PBEsol calculations with VASP 6.6.1 locate the biaxial strain in the (100) plane giving Al7GaSb4As4 (Cm) a volume per atom of 27.2 Å³ (tolerance 0.1 Å³). Calculations are available only at -1.5, 0, +1.5 and +3 %.

A first calculation at 0 % yields 25.9 Å³. Because stretching a crystal usually gives it more volume, a value that is too low points to +3 %. It gives 27.1 Å³. With 27.1 Å³, the run at +3 % meets the target. The search took two runs.